## Search among crystals that contain aluminium for a given minimum direct gap

The task is to find which of 16 crystals that contain aluminium has a minimum direct gap of 1.2 eV, within 0.1 eV. Single-candidate runs with LDA in SIESTA are used.

The mean nearest-neighbour distance of each candidate, known from earlier calculations, is listed below.

| candidate | structure | mean nearest-neighbour distance (Å) |
|---|---|---|
| AlBiO3 | R3m | 1.954 |
| AlSiS | R-3m | 2.327 |
| AlIn2SbP2 | I-4m2 | 2.516 |
| AlCuO2 | R-3m | 1.851 |
| AlGa4P4N | R3m | 2.218 |
| AlInAsP | P3m1 | 2.429 |
| Al2BN3 | Immm | 1.856 |
| AlGa2P3 | Imm2 | 2.350 |
| AlGa2Au3O6 | C2/m | 1.962 |
| InAlN2 | Pna2_1 | 1.942 |
| AlInP2 | R3m | 2.401 |
| Al5Ga2Sb2As5 | R3m | 2.475 |
| Sc2AlInN4 | P2/m | 2.164 |
| Al2Os | I4/mmm | 2.590 |
| Al5As3P2 | R3m | 2.395 |
| ScAlN2 | I4_1/amd | 2.028 |

Earlier results for crystals that contain aluminium show that those with a larger mean nearest-neighbour distance mostly have a smaller minimum direct gap. This guides the choice of candidates.

Al2BN3 is taken first. Result: 3.7 eV. Above target, so the next choice is AlIn2SbP2, with a larger mean nearest-neighbour distance of 2.516 Å. It yields 0.5 eV. A straight line through the previous two results gives a mean nearest-neighbour distance of about 2.372 Å for the target. Next is AlGa2P3 (2.350 Å), the nearest remaining, with 1.9 eV. Linear estimate from the last two points: target at a mean nearest-neighbour distance of about 2.433 Å. Closest remaining candidate: AlInAsP, at 2.429 Å. Result: 1.3 eV. With a deviation from 1.2 eV inside the tolerance, this crystal is the one sought.